**The pressure at which GaN (wurtzite) reaches the wanted elastic constant C13**

To find the pressure that gives GaN (wurtzite) an elastic constant C13 of 105.6 GPa (within 1.0 GPa), I ran Quantum ESPRESSO 7.5 with PBEsol at several settings. The calculations can only be done at 0, 1.5, 3, 4.5 and 6 GPa, so those are the values to pick from.

I began with a run at 0 GPa. It came out at 94.1 GPa.

My first run was at an end of the range. The value came out too low. That leaves settings on one side only, so I moved to 3 GPa. It gives 106.1 GPa.

This lies within the tolerance of the target. The search took two runs.

Between the runs, an interpolation puts exactly 105.6 GPa near 2.88 GPa.